Finding a chosen lattice thermal conductivity at 300 K among crystals that contain calcium

The target is a lattice thermal conductivity at 300 K of 5.82 W/(m K), within 0.30 W/(m K). There are 12 crystals that contain calcium to choose from. Candidates are calculated one by one, using r2SCAN in VASP. No calculation is needed for the mean atomic mass. It is known for every candidate, as listed.

```
candidate	structure	mean atomic mass (u)
Ca2MgTe3	P-3m1	81.21
Sr2CaSe3	P-3m1	75.37
CaHgF4	P4/nmm	52.78
Ca2MgSe3	P-3m1	56.90
CaAlAsO	P6_3mc	39.50
Ca6GeO8	Fm-3m	29.41
CaMg2AsP	P3m1	38.92
Sr2CaTe3	P-3m1	99.69
Sr2CaS3	P-3m1	51.92
CaAlSbO	P6_3mc	51.20
CaAlBiO	P6_3mc	73.01
Sr2CaO3	P-3m1	43.89
```

The choice is guided by earlier results. In crystals that contain calcium, the mean atomic mass and the lattice thermal conductivity at 300 K mostly move in opposite directions. A higher mean atomic mass points to a lower lattice thermal conductivity at 300 K.

Start with Sr2CaO3. The calculation gives 8.16 W/(m K). The result is above the target. A crystal with a higher mean atomic mass is needed. Ca2MgSe3 has a mean atomic mass of 56.90 u, and it gives 5.56 W/(m K). Ca2MgSe3 gives 5.56 W/(m K). This meets the target of 5.82 W/(m K). The search took two runs.